We search 8 crystals with the zinc-blende structure for a Fermi velocity of 5.12 ×10⁵ m/s, within 0.20 ×10⁵ m/s, running PBE+D3(BJ) in CP2K 2026.2 on a single candidate at each step. For all candidates, the mean atomic mass is available beforehand, as listed below.

| candidate | mean atomic mass (u) |
|---|---|
| NaSb | 72.38 |
| AgSe | 93.42 |
| AgS | 69.97 |
| AgTe | 117.73 |
| GaS | 50.89 |
| CaSi | 34.08 |
| BiSb | 165.37 |
| NaS | 27.52 |

Earlier results for crystals with the zinc-blende structure show that those with a higher mean atomic mass mostly have a higher Fermi velocity. This guides the choice of the next candidate.

1. For the first candidate, AgTe, the calculation yields a Fermi velocity of 5.76 ×10⁵ m/s.
2. Since the value is too high, the next choice is AgSe, with a lower mean atomic mass of 93.42 u. The calculation returns 5.02 ×10⁵ m/s.

This crystal matches the target of 5.12 ×10⁵ m/s, so no further candidate is needed.